The question is which of 13 crystals that contain lithium has a maximum zone-centre phonon frequency without LO shift of 524.25 cm⁻¹, within 30.00 cm⁻¹. The maximum zone-centre phonon frequency without LO shift is calculated with PET-MAD-S 1.6 in UPET, one candidate at a time.

The table below lists the volume per atom of every candidate, taken from earlier calculations.

```json
[
  {"candidate": "LiCu4Bi2P (P4/mmm)", "volume per atom (Å³)": 21.07},
  {"candidate": "LiAgB2H8 (P3m1)", "volume per atom (Å³)": 9.97},
  {"candidate": "Li5Sb (R32)", "volume per atom (Å³)": 18.24},
  {"candidate": "Li6SiTe (Pmmm)", "volume per atom (Å³)": 25.06},
  {"candidate": "LiGePO4 (I-4)", "volume per atom (Å³)": 13.54},
  {"candidate": "Li4MgHg2Ge (R3m)", "volume per atom (Å³)": 17.58},
  {"candidate": "LiPF4 (P-43m)", "volume per atom (Å³)": 13.25},
  {"candidate": "Rb2LiRhBr6 (P-3m1)", "volume per atom (Å³)": 29.95},
  {"candidate": "LiAg2Sb (Heusler)", "volume per atom (Å³)": 18.88},
  {"candidate": "LiAlPCl (P6_3mc)", "volume per atom (Å³)": 23.04},
  {"candidate": "LiTaGaP3 (Ama2)", "volume per atom (Å³)": 16.49},
  {"candidate": "Li2NbVO6 (R3)", "volume per atom (Å³)": 9.98},
  {"candidate": "Li2MoGeS6 (R-3)", "volume per atom (Å³)": 17.61}
]
```

For crystals that contain lithium, earlier results show that a larger volume per atom mostly goes with a lower maximum zone-centre phonon frequency without LO shift, and this guides the choice.

Starting with Li5Sb, the result is 379.33 cm⁻¹. The result is too low, which points to a smaller volume per atom. The next candidate is therefore LiTaGaP3, with a volume per atom of 16.49 Å³, and it gives 480.22 cm⁻¹. Since the result is too low, LiPF4 is taken next, with its smaller volume per atom of 13.25 Å³. It gives 512.18 cm⁻¹. This is the crystal in question, and no further candidates need be examined.